### Finding the pressure that gives ZrHfSi2O8 (Amm2) a chosen lattice parameter c

This part searches for a value of the pressure that brings the lattice parameter c of ZrHfSi2O8 (Amm2) to 11.4569 Å. Results within 0.0700 Å count as a match. The method is PET-OMat-S+D3(BJ), and the program is UPET. The calculations can only be done at 0, 1.5, 3 and 6 GPa.

The first run, at 0 GPa, gives 12.2954 Å.

So far the result is too high. Since pressure usually shortens the lattice parameters, the next setting should be 1.5 GPa. The run with 1.5 GPa gives 11.9350 Å.

I drew a straight line through the last two results. It meets the target at about 3.5 GPa. The nearest setting is 3 GPa, which gives 11.6588 Å.

The last step was in the right direction. More of the same change is needed. The run at 6 GPa gives 11.3021 Å.

No setting meets the target of 11.4569 Å. It falls between the results for 3 GPa and 6 GPa, which are neighbours. Both results miss the tolerance. The best choice is 6 GPa, which gives 11.3021 Å. Linear interpolation puts the target at about 4.7 GPa.